To find the biaxial strain in the (100) plane at which Co5Cu2Ag (Pm) has a volume per atom of 12.26 Å³ (within 0.01 Å³), I ran a series of EAM calculations with LAMMPS. We can run the calculation at -0.8, 0, +0.8 and +1.6 % and at no other setting.

At 0 %, the first result is 12.17 Å³. At this point the result is too low. We know that stretching a crystal usually gives it more volume, so the search moves to +0.8 %, and that run gives 12.26 Å³. The result is within the tolerance, which ends the search after two runs.